At what share of S replaced by Se does the formation energy of Li3PS4 (I-42m) come to -0.76 eV/atom? A result within 0.01 eV/atom is accepted, and each run is made with LDA in the unnamed plane-wave code. Calculations can be carried out at the following settings only: 0, 25, 50, 75 and 100 %.

First, the calculation is carried out at 75 %. The result is -0.83 eV/atom. This is too low, and from a single run the direction of the next step cannot be known. A second run is therefore made at 25 %, giving -0.97 eV/atom. If the last two points are joined by a straight line, the target is met at roughly 100 %. At 100 %, the nearest setting that can be used, the result is -0.76 eV/atom. The target of -0.76 eV/atom is thus met within the tolerance, and the search is complete after three runs.